We search among 11 crystals that contain copper for one with a formation energy of -0.708 eV/atom within 0.100 eV/atom, computing one candidate after the other with r2SCAN in the unnamed plane-wave code. From earlier calculations we already know the mean nearest-neighbour distance of every candidate. The table collects these values.

```
candidate   structure  mean nearest-neighbour distance (Å)
Cu2Ir       CdI2 type                                2.549
Cu4Sn4AsP3      P-43m                                2.684
HfCu2Se3         C2/m                                2.437
GdY3Cu2O8        Amm2                                2.108
CrCuS2          P-3m1                                2.453
AlCuS2       P6_3/mmc                                2.202
SrCuGe3          I4mm                                2.637
Al5Co2Cu3      P4/mmm                                2.495
ScAlCu2O4       P-3m1                                1.883
ZnCuO2           P3m1                                1.944
GaInCuO4          R3m                                1.960
```

To choose candidates, we use a trend from earlier results: among crystals that contain copper, a larger mean nearest-neighbour distance mostly comes with a higher formation energy.

1. The search begins with Al5Co2Cu3 and obtains -0.354 eV/atom.
2. Since the value is too high, we choose HfCu2Se3, with a smaller mean nearest-neighbour distance of 2.437 Å, and obtain -0.857 eV/atom.
3. A straight line through the last two results places the target at a mean nearest-neighbour distance of about 2.454 Å. Among the remaining candidates, CrCuS2 comes nearest, with 2.453 Å, and gives -0.712 eV/atom.

The result satisfies the target -0.708 eV/atom, so the search ends here. It takes three runs.